## Screening of crystals with the half-Heusler structure for a target elastic constant C11

The task was to find which of 12 crystals with the half-Heusler structure had an elastic constant C11 of 98.8 GPa, within 10.0 GPa. The elastic constant C11 was calculated with PBE in GPAW for one candidate at a time.

Earlier calculations had given the formation energy for each candidate, as shown in the following table.

```
candidate  formation energy (eV/atom)
AlGaAu                        -0.3347
TaNiSi                        -0.3350
TaFeSb                        -0.2966
CoPdSi                        -0.3698
LiMgCd                         0.0698
ZnAlAu                        -0.2898
HfPtSi                        -0.9819
NbNiSi                        -0.3912
InAgSn                         0.1005
LiMgHg                        -0.0651
GaAuSi                         0.0640
VNiSi                         -0.3299
```

Earlier results showed a trend for crystals with the half-Heusler structure: those with a higher formation energy mostly had a lower elastic constant C11. This guided which candidate was tried.

First, CoPdSi was calculated, giving an elastic constant C11 of 294.1 GPa.

Since the result was above the target, I moved to a higher formation energy and took InAgSn (0.1005 eV/atom). This gave 43.3 GPa.

From a straight line through the last two results, the target corresponded to a formation energy of about -0.0036 eV/atom. Among the candidates left, LiMgHg was nearest at -0.0651 eV/atom. Its result was 27.9 GPa.

Against the rule of thumb, LiMgHg took the result further from the target. The formation energy was clearly not the only thing that counted, and the search went on. Since the result was below the target, I moved to a lower formation energy and took ZnAlAu (-0.2898 eV/atom). This gave 105.0 GPa.

This identified the crystal that had been sought, so no more candidates were checked.